Searching crystals that contain selenium for a target band gap

The search covers 16 crystals that contain selenium and looks for a band gap of 2.449 eV ± 0.070 eV. Each candidate gets its own PBE0@PBE calculation in GPAW 26.7.0. All structures were relaxed with PBE+D3(BJ) before these calculations.

The mean atomic mass of each candidate, known beforehand, appears below.

| candidate | structure | mean atomic mass (u) |
|---|---|---|
| Al2Ga9InSe12 | P31m | 72.7 |
| Ga4SeS3 | P3m1 | 56.8 |
| SeS5 | P1 | 39.9 |
| InBiSe3 | R3m | 112.1 |
| ZrHfSe2S2 | P2/m | 82.0 |
| Bi2Se2S | P2/m | 121.6 |
| Mo2TeSe2S | P3m1 | 84.9 |
| Al4SeS3 | P3m1 | 35.4 |
| Sb4Se3S3 | Pmn2_1 | 82.0 |
| Bi3SbTe5Se | Pm | 146.6 |
| MgIn2Se4 | I-42d | 81.4 |
| WMoSe4 | C2/m | 99.3 |
| WMoSe4 | P-6m2 | 99.3 |
| HgSe | P3_221 | 139.8 |
| Bi2Sb2TeSe4S | Pm | 113.7 |
| Ga3Te2Se | Cm | 90.6 |

Earlier results for crystals that contain selenium show a trend: as the mean atomic mass grows, the band gap mostly falls. This trend steers the choice of the next candidate.

1. The first candidate is SeS5, with a band gap of 3.083 eV.
2. The result exceeds the target. We move to a higher mean atomic mass and pick Al2Ga9InSe12 (72.7 u), which gives 2.446 eV.

This crystal meets the target of 2.449 eV. The search ends after two runs.